## Screening crystals of three elements for a chosen mean nearest-neighbour distance

This section searches 10 crystals of three elements for a mean nearest-neighbour distance of 2.52 Å, within 0.03 Å. Each candidate is calculated in turn with LDA in VASP 6.6.1.

The table below lists the known mean atomic mass of each candidate.

```
candidate	structure	mean atomic mass (u)
Pt4SiGe	P4/mmm	147
TiTa2Al9	C2/m	54
Ga3InN4	P-43m	48
GaPO4	P3_121	27
MnGa2Ni	Heusler	63
AlGa3Sb4	Pmm2	90
ZrClF	P6_3/mmc	49
BaSrO2	Imma	64
RbZnF3	cubic perovskite	42
Si3Ge4Sn	R3m	62
```

Within crystals of three elements, the mean nearest-neighbour distance is mostly larger where the mean atomic mass is higher. This rule from earlier results directs the search.

A first calculation for Ga3InN4 yields a mean nearest-neighbour distance of 1.97 Å. This is below the target. The next crystal is BaSrO2, whose mean atomic mass of 64 u is higher. It gives 2.61 Å. The last two results define a straight line. It reaches the target at a mean atomic mass of about 62 u. Si3Ge4Sn is nearest among those left, at 62 u, and it gives 2.40 Å. The value is below the target. The next candidate should have a higher mean atomic mass. MnGa2Ni has 63 u, and it gives 2.47 Å. This search found no crystal that meets the target of 2.52 Å. After four runs, the expected mean atomic mass lies between 63 u and 64 u. None of the candidates not yet tried has a value there. The closest result came from MnGa2Ni, at 2.47 Å.